For Zr2TiSiO8 (Cmmm) we ask which strain along [100] under uniaxial stress gives a volume per atom of 11.135 Å³ within 0.008 Å³. The answer comes from a series of MACE-MPA-0 calculations carried out in MACE 0.3.16. Only -3, -2, -1 and 0 % can be chosen as settings for a run.

We start at 0 % and obtain 11.243 Å³.

The value so far is too high. Since stretching a crystal usually gives it more volume, the next run uses -2 %, which gives 11.133 Å³.

Since this lies within the tolerance, we stop here.